Using PBEsol in GPAW, we calculate the volume per atom of one candidate after another from 11 crystals of space group R-3m until one comes within 0.7 Å³ of 26.8 Å³.

The candidates, with their known mean atomic mass, are listed in the following table.

| candidate | mean atomic mass (u) |
|---|---|
| NaTiS2 | 34 |
| KNa4AuSb2 | 71 |
| RbYS2 | 60 |
| Ru3Pb2Se2 | 125 |
| V2SiC | 35 |
| CaPtO2 | 67 |
| KYS2 | 48 |
| NbV2B6 | 29 |
| MgZrBi2 | 133 |
| NaMoO2 | 38 |
| GeSn | 96 |

Within crystals of space group R-3m, earlier calculations suggest that a higher mean atomic mass usually comes with a larger volume per atom. That tendency guides which candidate is tried next.

The first candidate is NbV2B6, whose volume per atom comes out as 8.2 Å³. That is too low, so the next candidate is a crystal with a higher mean atomic mass: MgZrBi2, whose mean atomic mass is 133 u. It gives 26.8 Å³. This crystal is therefore the one we were looking for, and no further candidates need checking.